Here's the question: at which biaxial strain in its plane does the film height of NbWSe3S (single layer) reach 3.42 Å, to within 0.01 Å? We answer it with CHGNet 0.3.0 calculations in the chgnet package. The runs available to us cover 0, +0.8, +1.6 and +3.2 %, and nothing in between.

Starting with +0.8 %, the result is 3.39 Å. Lower than we want. A single run can't show the direction, so we take +1.6 % next and get 3.37 Å.

From a linear estimate based on the last two runs, the target should be near −0.40 %, so the next run is at 0 %, the nearest available, giving 3.42 Å. So we are within the tolerance of the target and can stop here.

All the runs just described are collected below, in the order they were carried out.

```
strain (%)  height (Å)
0.8               3.39
1.6               3.37
0                 3.42
```